Finding the biaxial strain in the (0001) plane that gives Si3Ge4 (R3m) a desired mean nearest-neighbour distance

The question addressed here is at which biaxial strain in the (0001) plane the mean nearest-neighbour distance of Si3Ge4 (R3m) reaches 2.3686 Å, within 0.0020 Å, and it is answered by PBEsol calculations in VASP 6.6.1. Calculations are available only at -3.6, -2.4, -1.2 and 0 %, so the answer can be given only in terms of these settings.

The search begins at 0 %, where the calculation yields 2.3950 Å. The present value is too high. Given that stretching a crystal usually moves its atoms apart, the appropriate step is towards −1.2 %, and the run at that setting returned 2.3822 Å. From a straight line through the last two results, the target should be reached at about −2.5 %, and the run at the nearest available setting, −2.4 %, yields 2.3681 Å. The result is thus within the tolerance, which concludes the search after three runs.

For reference, the table that follows lists every run discussed so far, arranged in the sequence in which it was performed.

```
strain (%)  mean nearest-neighbour distance (Å)
0                                        2.3950
−1.2                                     2.3822
−2.4                                     2.3681
```